Which biaxial strain in the (010) plane gives TiVN2 (Pmm2) a Fermi velocity of 2.078 ×10⁵ m/s? We accept results within 0.010 ×10⁵ m/s. The calculations use GPAW 26.7.0 with r2SCAN. The available settings are -1, 0, +1 and +2 %. Runs at any other setting are not possible.

We start at 0 %. The result is 2.190 ×10⁵ m/s. This is too high. One run does not show which way to go, so we try +2 %. It gives 2.072 ×10⁵ m/s.

That is within the tolerance, so the search stops here. An interpolation between the runs puts exactly 2.078 ×10⁵ m/s at about +1.90 %.